Which biaxial strain in the (010) plane gives Ga2B3N5 (Cm) a density of 5.016 g/cm³, within 0.010 g/cm³? Runs with PET-MAD-S 1.6 in UPET settle it. Only -1.5, -0.75, 0, +0.75 and +1.5 % are available as settings for the runs.

Starting point: 0 %, giving 5.141 g/cm³. So far the result is too high, and stretching a crystal usually lowers its density. The search therefore moves to +0.75 % and obtains 5.082 g/cm³. From a straight line through the last two points, the target lies at about +1.59 %. At +1.5 %, the nearest available setting, the run gives 5.022 g/cm³. That meets the target 5.016 g/cm³ within the tolerance. Search complete after three runs.